Share of Cl replaced by F required for a target volume per atom in RbCl (rock salt)

At which share of Cl replaced by F does the volume per atom of RbCl (rock salt) reach 28.0 Å³, within 0.7 Å³? Calculations with PBEsol in VASP 6.6.1 answer this. Runs are available only at 0, 25, 50, 75 and 100 %.

At 75 %, the first result is 26.4 Å³. The first value falls short of the target. A run at 25 % is needed to show the direction and yields 32.6 Å³. The target lies between the results at 25 % and 75 %, so the next run is at 50 %. It gives 29.8 Å³. The target of 28.0 Å³ falls between the results of the neighbouring settings 50 % and 75 %. No setting lies between them, and neither result is within the tolerance. 75 % gives the closest value, 26.4 Å³. Linear interpolation estimates the crossing at about 63 %.